Search over share of Hg replaced by Be for the bulk modulus of HgTe (zinc blende)

Calculations with PET-OMAD-S in UPET 0.3.1 were used to find the share of Hg replaced by Be at which the bulk modulus of HgTe (zinc blende) came to 54.46 GPa, to within 1.00 GPa. Runs were available for 0, 25, 75 and 100 %, and only for these.

Starting at 25 %, the calculation returned 46.55 GPa. A second run was made at 0 %, because the value was too low and one run did not show the direction. This run gave 37.41 GPa. The direction of the last step was wrong. A run at 75 %, on the other side, gave 54.47 GPa. This lay close enough to 54.46 GPa, and the search was ended after three runs.